Calculations with PBE in SIESTA 5.4.2 are made one candidate at a time to find which of 11 crystals of space group R3m has a shear modulus of 12.74 GPa, within 2.00 GPa.

Earlier calculations give the following values of mean nearest-neighbour distance for the candidates.

```json
[
  {"candidate": "HgCdSe2", "mean nearest-neighbour distance (Å)": 2.71},
  {"candidate": "AlInAs2", "mean nearest-neighbour distance (Å)": 2.54},
  {"candidate": "ZnCuO2", "mean nearest-neighbour distance (Å)": 1.97},
  {"candidate": "MgGeN2", "mean nearest-neighbour distance (Å)": 1.91},
  {"candidate": "ZnSiSb2", "mean nearest-neighbour distance (Å)": 2.63},
  {"candidate": "Al2AsP", "mean nearest-neighbour distance (Å)": 2.42},
  {"candidate": "MgZnO2", "mean nearest-neighbour distance (Å)": 2.00},
  {"candidate": "ScZnInO4", "mean nearest-neighbour distance (Å)": 2.08},
  {"candidate": "AlGaSbP", "mean nearest-neighbour distance (Å)": 2.48},
  {"candidate": "Li2Ag", "mean nearest-neighbour distance (Å)": 2.79},
  {"candidate": "TiSiC2", "mean nearest-neighbour distance (Å)": 1.95}
]
```

As a guide, earlier data on crystals of space group R3m show that the shear modulus is mostly lower for those whose mean nearest-neighbour distance is larger. The calculation for MgZnO2, chosen first, gives a shear modulus of 43.18 GPa. Too high. Moving to a larger mean nearest-neighbour distance, the next candidate is AlInAs2 (2.54 Å), with a result of 31.84 GPa. The value lies above the target, so Li2Ag, whose mean nearest-neighbour distance is larger at 2.79 Å, is calculated next. It gives 10.94 GPa. The result agrees with the target of 12.74 GPa within the tolerance. The search ends with this crystal.